**Dependence of the mean nearest-neighbour distance of TiIr3O8 (C2/m) on pressure**

For TiIr3O8 (C2/m), the pressure that gives a mean nearest-neighbour distance of 1.9414 Å within 0.0010 Å is determined with PBEsol, using GPAW 26.7.0. Runs are possible only at the following settings: 0, 2.5, 5 and 10 GPa.

A value of 1.9482 Å results from the initial run at 2.5 GPa. Because pressure usually brings the atoms closer together, and the value so far is too high, the search was moved to 10 GPa. A value of 1.9291 Å was found. A straight line through the last two runs reaches the target at about 5.2 GPa. The nearest available setting, 5 GPa, gives 1.9415 Å. The result is close enough to 1.9414 Å, so the search is ended. In total, three runs were made.